Tuning the volume per atom of Ga3InSe2S2 (P3m1) by strain along [1-100] under uniaxial stress

Calculations with PBE+D3(BJ) in the unnamed plane-wave code are used to determine the strain along [1-100] under uniaxial stress at which Ga3InSe2S2 (P3m1) has a volume per atom of 23.828 Å³, within 0.040 Å³. Calculations are available only at -3, -1.5, 0, +1.5 and +3 %, so the question can be answered only for these settings.

The first run, at 0 %, gives 24.213 Å³.

It is known that stretching a crystal usually gives it more volume. With the current value too high, the search therefore continues at -1.5 %, where the result is 24.015 Å³.

The last two runs, joined by a straight line, point to roughly -2.9 %. Since -3 % is the nearest setting available, it is calculated next and gives 23.815 Å³.

Since the target of 23.828 Å³ is met within the tolerance, the search stops here.